# Finding the biaxial strain in the (0001) plane at which Ge3Sn (P6_3mc) has the desired mean nearest-neighbour distance

Calculations with PBEsol, run in the unnamed plane-wave code, are used to find the biaxial strain in the (0001) plane that gives Ge3Sn (P6_3mc) a mean nearest-neighbour distance of 2.516 Å within 0.001 Å. The available settings are limited to -1, -0.5, 0, +0.5 and +1 %, and no runs can be made at other values.

At -1 %, the first calculation yields 2.505 Å. The value obtained is too low. Physically, stretching a crystal usually moves its atoms apart. The search accordingly proceeds to -0.5 %, with a result of 2.510 Å. The last two runs, joined by a straight line, point to about +0.10 %. At 0 %, the nearest setting available, the result is 2.516 Å. This is within the tolerance, and the search ends here.